# Screening of crystals of space group R3m for a chosen elastic constant C44

We seek, among 14 crystals of space group R3m, a crystal whose elastic constant C44 equals 20.03 GPa to within 0.80 GPa. Each candidate is computed in turn with MACE-MPA-0 in MACE 0.3.16. As a starting point, the table below gives the volume per atom of each candidate from earlier calculations.

| candidate | volume per atom (Å³) |
|---|---|
| AlFe3N4 | 10.1 |
| CdPbSeS | 25.2 |
| Al4Ag3 | 16.8 |
| Ge4TeSe3 | 25.0 |
| Ga2In5As7 | 28.1 |
| AlGa6As3P4 | 22.0 |
| YTaNi2Sn2 | 19.6 |
| AlGa4As5 | 23.6 |
| Ga5P4N | 19.0 |
| Ga2In2Sb3As | 31.3 |
| Zn3CdSiSnO8 | 11.7 |
| Al5SbAs4 | 24.4 |
| Mg6CdTe5Se2 | 32.5 |
| SrTiO2 | 16.7 |

Guided by earlier results for crystals of space group R3m, in which a larger volume per atom mostly accompanies a lower elastic constant C44, the search picks candidates accordingly.

The first candidate, Al5SbAs4, gives an elastic constant C44 of 28.05 GPa. Since the value is too high, Ga2In5As7 is tried next, having a larger volume per atom of 28.1 Å³. It yields 19.53 GPa. Matching the target of 20.03 GPa, this crystal is the one sought, found after two runs.